**Finding a crystal with a set minimum optical phonon frequency among crystals of space group I4mm**

The target is a minimum optical phonon frequency of 71.45 cm⁻¹, within 4.00 cm⁻¹. The candidates are 12 crystals of space group I4mm. Each run uses SevenNet-l3i5 in SevenNet 0.13.0 on one candidate.

For each candidate, the bulk modulus is already known from previous calculations. The table collects these values.

```
candidate       bulk modulus (GPa)
Al4CoNiPd2                  150.22
Nb2AlCN2                    272.61
CsLaIrO4                    111.53
TaNb3In2Ge4Sb2              124.68
Zr4Ti4ZnAg3                 105.84
TiTaNbC3                    288.17
TaWGe                       236.89
KLaIrO4                     121.86
TiTaNbN3                    308.00
Al3NiRu                     143.20
ZrHfNbN3                    269.97
CoNiRu                      240.88
```

Within crystals of space group I4mm, the minimum optical phonon frequency is mostly higher where the bulk modulus is higher. This rule from earlier results directs the search. The first candidate is Zr4Ti4ZnAg3. Its minimum optical phonon frequency comes out as 34.15 cm⁻¹. This result is too low. A crystal with a higher bulk modulus is therefore next. This is Al4CoNiPd2, with a bulk modulus of 150.22 GPa. It gives 73.14 cm⁻¹. The result matches the target of 71.45 cm⁻¹ within the tolerance. The search ends with this crystal.